Question: which of the 12 crystals that contain oxygen has a density of 5.803 g/cm³, within 0.300 g/cm³? I calculate the density with PBE in VASP 6.6.1, one candidate at a time. Known mean atomic mass of each candidate:

\begin{tabular}{lrr}
\hline
candidate & structure & mean atomic mass (u) \\
\hline
Zn3In4O & I4/mmm & 83.93 \\
Si4O & I4/mmm & 25.67 \\
B3O4 & I-43d & 13.78 \\
NaLaMnMoO6 & P-1 & 40.88 \\
TiO3 & P6\_3/mmc & 23.97 \\
Zn3In4O & P-4m2 & 83.93 \\
La4HfO & P4/mmm & 125.02 \\
Li2AlO2 & Amm2 & 14.57 \\
TaOF & P4/nmm & 71.98 \\
Mg2CdO3 & Cmmm & 34.84 \\
Bi5O2 & I4/mmm & 153.84 \\
Ba2ZrO3 & P6/mmm & 68.98 \\
\hline
\end{tabular}

My choice follows earlier results for crystals that contain oxygen, in which a higher mean atomic mass mostly came with a higher density. For Li2AlO2, the first candidate, the density is 2.165 g/cm³. Too low. I switch to a higher mean atomic mass, choosing Ba2ZrO3 at 68.98 u: 5.776 g/cm³. This is the crystal sought. Search finished after two runs.